# Finding the biaxial strain in the (001) plane at which GaAs (zinc blende) reaches a target phonon-limited hole mobility at 300 K normal to the strained plane

The task is to find the biaxial strain in the (001) plane at which GaAs (zinc blende) has a phonon-limited hole mobility at 300 K normal to the strained plane of 2345.9 cm²/(V s), to within 100.0 cm²/(V s). Calculations with PBEsol, performed in Quantum ESPRESSO 7.5, provide the answer. For the mobility, the bands were fitted to HSE06 in VASP, and the electron–phonon couplings come from a GGA in Quantum ESPRESSO. Runs are available at 0, +1.5, +3 and +4.5 % and at no other settings.

The first run, at +1.5 %, gives 1245.2 cm²/(V s). The result falls short of the target. With only one run, the direction is not yet known, so 0 % is tried next, giving 401.4 cm²/(V s). A linear estimate from the last two runs places the target near +3.5 %. We therefore run at +3 %, the closest setting available, and obtain 2306.3 cm²/(V s). This agrees with the target of 2345.9 cm²/(V s) within the tolerance, which concludes the search after three runs.

The table below lists all runs described above, in the order in which they were carried out.

| strain (%) | phonon-limited hole mobility at 300 K normal to the strained plane (cm²/(V s)) |
|---|---|
| 1.5 | 1245.2 |
| 0 | 401.4 |
| 3 | 2306.3 |